Setting strain along [010] under uniaxial stress so that ZnSiN2 (Pna2_1) has the wanted density

Search over strain along [010] under uniaxial stress for ZnSiN2 (Pna2_1): the density should come to 4.80 g/cm³ within 0.01 g/cm³. Calculations: PBE, VASP 6.6.1. The available settings are -1.5, 0, +1.5 and +3 %, and no runs can be made at other values.

At +1.5 % the calculation gives 4.74 g/cm³. Current value: too low. It is known that stretching a crystal usually lowers its density. This points to -1.5 % as the next setting, and it gives 4.81 g/cm³. That lies close enough to the target of 4.80 g/cm³, and the search stops here after two runs. Exactly 4.80 g/cm³ corresponds to about -1.07 %, by interpolation.